**Crystals that contain bismuth: search for a given minimum direct gap**

To find which of 11 crystals that contain bismuth reaches a minimum direct gap of 5.145 eV within 0.090 eV, we ran GLLB-SC calculations in GPAW 26.7.0, one candidate at a time. The structures used here had been relaxed beforehand with r2SCAN+D3(BJ).

For each candidate, the mean atomic mass was known beforehand:

| candidate | structure | mean atomic mass (u) |
|---|---|---|
| BiTeI | P3m1 | 154.5 |
| Bi2S3 | R-3m | 102.8 |
| Bi3SbTe5S | Cm | 141.9 |
| BiTeCl | P6_3mc | 124.0 |
| BiSbTe3 | C2/m | 142.7 |
| Bi2TeS2 | R-3m | 121.9 |
| BiI | C2/m | 167.9 |
| BiSbS2I2 | Pmn2_1 | 108.1 |
| BiSb3Te6 | Pm | 134.0 |
| BiSbTeSe2 | R3m | 123.3 |
| Bi2O3 | Fd-3m | 93.2 |

Earlier results had shown that, for crystals that contain bismuth, the mean atomic mass and minimum direct gap mostly move in opposite directions, a higher mean atomic mass going with a smaller minimum direct gap. This informed the choice.

For BiSb3Te6, the first candidate, the result was 0.650 eV.

Too low. The next candidate, Bi2S3, had a lower mean atomic mass of 102.8 u and came out at 1.614 eV.

The value was below the target. We moved to a lower mean atomic mass and took Bi2O3 (93.2 u), which gave 5.191 eV.

This crystal met 5.145 eV, which ended the search after three runs.